Out of 14 crystals that contain tungsten, I looked for one with an electron mean free path at 300 K of 5.82 nm, within 0.60 nm. Each candidate was calculated in turn using PBEsol in the unnamed code. The Fermi velocity of each candidate is already known from earlier calculations and is listed in the table below.

| candidate | mean Fermi velocity (×10⁵ m/s) |
|---|---|
| PtWMo2 (P4/mmm) | 6.06 |
| TaWMo2 (Heusler) | 7.35 |
| AlWC2 (P-6m2) | 7.94 |
| WMoN2 (P3m1) | 3.71 |
| TaNb2W (F-43m) | 6.15 |
| RhW (P4/mmm) | 7.65 |
| TiTaW2 (P4/mmm) | 4.91 |
| TaW2 (CdI2 type) | 7.73 |
| WMo (P2_1/m) | 7.40 |
| WP (WC type) | 6.89 |
| TaWC (R3m) | 5.17 |
| NbWMo2 (F-43m) | 7.29 |
| VWC2 (Pmm2) | 2.99 |
| TaWC (P3m1) | 6.72 |

Among crystals that contain tungsten, previous results show that the electron mean free path at 300 K is mostly longer where the Fermi velocity is higher, so the choice was guided by the Fermi velocity.

1. The calculation for VWC2, the first candidate, gives 2.95 nm.
2. The result falls short of the target, so WMoN2 was chosen for its higher Fermi velocity (3.71 ×10⁵ m/s). It gives 1.77 nm.
3. For WMoN2 the value went the wrong way, which shows that the Fermi velocity does not decide everything. The search carries on from here. Since the result is too low, I moved to TiTaW2, whose Fermi velocity is higher at 4.91 ×10⁵ m/s, and this gives 4.50 nm.
4. The last two results give a linear estimate of about 5.49 ×10⁵ m/s for the Fermi velocity. Among those left, TaWC (R3m) comes nearest at 5.17 ×10⁵ m/s, and its result is 5.33 nm.

As this falls within the tolerance, this crystal is the one sought, and no further crystals were examined.